### Target lattice parameter a for SrZrO3 (cubic perovskite): a scan over pressure

The aim is to find the pressure at which the lattice parameter a of SrZrO3 (cubic perovskite) reaches 4.1120 Å, within 0.0030 Å. Calculations with PBE in VASP answer this. Calculations could be carried out at 0, 2.5, 5 and 7.5 GPa and at no other settings.

A first calculation at 0 GPa returns 4.1749 Å.

The result so far is too high. It is known that pressure usually shortens the lattice parameters. The next run therefore uses 2.5 GPa. It gives 4.1530 Å.

A straight line through the last two runs reaches the target at about 7.2 GPa. The nearest available setting is 7.5 GPa. It gives 4.1135 Å.

This value meets the target of 4.1120 Å within the tolerance. The search is complete.

All runs are collected in the following table. They appear in the order in which they were carried out.

| pressure (GPa) | a (Å) |
|---|---|
| 0 | 4.1749 |
| 2.5 | 4.1530 |
| 7.5 | 4.1135 |